**Tuning the film height of NbSbSe4 (single layer) through the biaxial strain in its plane**

The aim is to find the biaxial strain in its plane at which NbSbSe4 (single layer) has a film height of 3.11 Å, to within 0.01 Å. The runs use PBE in GPAW. Only a fixed set of settings can be run here: 0, +0.75, +1.5 and +3 %.

Run one is at +3 % and yields 3.03 Å. Too low on the first run, at the edge of the range. Only one direction is left to search. With +0.75 %, the result is 3.11 Å. That is within the tolerance, so the search stops here.